My target is a minimum direct gap of 1.92 eV for Rb2S (antifluorite), with a tolerance of 0.01 eV. I vary the thickness of a film with (111) faces and calculate each setting with PBE+D4 in CP2K 2026.2. For the structures I used geometries previously relaxed with r2SCAN. I can only run calculations at the following settings: 4.5, 9, 13.6 and 18.1 Å.

I started at 13.6 Å, which gives 2.04 eV.

That is too high, but from one run I cannot yet say which way the setting should change. A second run at 4.5 Å gives 1.92 eV.

That is close enough to the target of 1.92 eV, and the search ends here.